### Crystals that contain oxygen selected by density

Calculations with r2SCAN in VASP 6.6.1, carried out for one candidate at a time, are used to find which of 13 crystals that contain oxygen has a density of 4.3 g/cm³ within 0.2 g/cm³.

Already known for all candidates is the mean atomic mass, shown in the table below.

```
candidate,structure,mean atomic mass (u)
TiO3,Cu3Au type,23.97
FeBrO,Pmmn,50.58
IrO,zinc blende,104.11
As2O3,Fd-3m,39.57
ClO,CsCl type,25.72
PbZrO3,cubic perovskite,69.28
In2O3,R-3c,55.53
Mg2ZnO3,P-3m1,27.00
SnO,zinc blende,67.35
Al2O3,R-3,20.39
CdO2,CdI2 type,48.14
SiO2,P3_121,20.03
SnO2,I4_1/amd,50.24
```

Earlier results for crystals that contain oxygen show that those with a higher mean atomic mass mostly have a higher density. This trend guides the choice of candidates.

Calculated first, TiO3 has a density of 4.9 g/cm³. A result above the target calls for a crystal with a lower mean atomic mass. The next candidate, SiO2 (P3_121) (20.03 u), gives 2.6 g/cm³. This is too low, so a crystal with a higher mean atomic mass is taken next: Al2O3, whose mean atomic mass is 20.39 u. It gives 3.8 g/cm³. The search ended without a match. The results so far and the rule that guided the search place the wanted crystal at a mean atomic mass between 20.39 u and 23.97 u, but none of the untried candidates lies in that range. The closest result was that of Al2O3, at 3.8 g/cm³.